### Finding a crystal with a chosen ionisation energy among films that contain aluminium

Aim: a crystal among 11 films that contain aluminium with an ionisation energy of 5.94 eV, within 0.03 eV. Method: LDA in GPAW, one candidate at a time. For each candidate the mean nearest-neighbour distance is available from earlier calculations and is listed here.

| candidate | crystal structure | film | mean nearest-neighbour distance (Å) |
|---|---|---|---|
| Al2InSb3(11-20) | P3m1 | 8.8 Å | 2.65 |
| AlInSbN(11-20) | R3m | 3.8 Å | 2.05 |
| GaAlP2(100) | Pmn2_1 | 3.8 Å | 2.28 |
| Ga3AlAs4(010) | Cm | 6.0 Å | 2.42 |
| AlIn3As4(010) | Cm | 4.2 Å | 2.48 |
| Al2GaP3(010) | Imm2 | 5.8 Å | 2.33 |
| Al2PN(11-20) | P3m1 | 3.4 Å | 1.90 |
| Al2In2As3P(010) | Cm | 6.1 Å | 2.44 |
| Al2SbAs(11-20) | R3m | 6.2 Å | 2.48 |
| AlGaSbAs(11-20) | P3m1 | 4.1 Å | 2.43 |
| AlN(10-10) | wurtzite | 5.4 Å | 1.79 |

In earlier results for films that contain aluminium, the ones with a larger mean nearest-neighbour distance have mostly shown a lower ionisation energy. This guides which candidate I try next.

I start with AlGaSbAs(11-20). Its ionisation energy comes out as 5.57 eV.

The last value is too low. I continue with AlInSbN(11-20), whose mean nearest-neighbour distance of 2.05 Å is smaller, and get 5.46 eV.

The result for AlInSbN(11-20) moved away from the target, against the rule of thumb. The mean nearest-neighbour distance is clearly not all that counts. I continue the search. Since the result falls short of the target, I choose AlN(10-10), with a smaller mean nearest-neighbour distance of 1.79 Å. It yields 5.93 eV.

This is the crystal sought. The search is complete.